A search among crystals that contain manganese for a prescribed volume per atom

This study searches 9 crystals that contain manganese for a volume per atom of 11.4 Å³ within 0.7 Å³. Each candidate is evaluated in turn with PBE as implemented in VASP. The table below lists the previously known mean atomic mass of each candidate.

| candidate | structure | mean atomic mass (u) |
|---|---|---|
| MnIn4Au | I422 | 119 |
| CsSmMnSe4 | P2_12_12_1 | 93 |
| MnInNi2 | P4/mmm | 72 |
| Ho2YMn2Si3 | Cmcm | 77 |
| Mn3Zn9B5 | P-62m | 47 |
| Nb2VMn8Al | P3m1 | 59 |
| LuMn2 | cubic Laves | 95 |
| MnTl2CoI6 | P-3m1 | 128 |
| SrMn2Si2 | P4mm | 51 |

Among crystals that contain manganese, previous calculations show that a higher mean atomic mass generally accompanies a larger volume per atom. The selection is informed by this correlation.

LuMn2 is calculated first and gives 15.0 Å³. With the value too high, a lower mean atomic mass is sought, and Ho2YMn2Si3 (77 u) is selected. It returns 19.0 Å³. With Ho2YMn2Si3, the result diverges from the target despite the rule of thumb, suggesting that factors other than the mean atomic mass also play a role. The search goes on. Since the result lies above the target, the next candidate should have a lower mean atomic mass. The choice is Mn3Zn9B5 (47 u), giving 11.5 Å³. The target is reproduced within the tolerance, and this crystal is accordingly selected.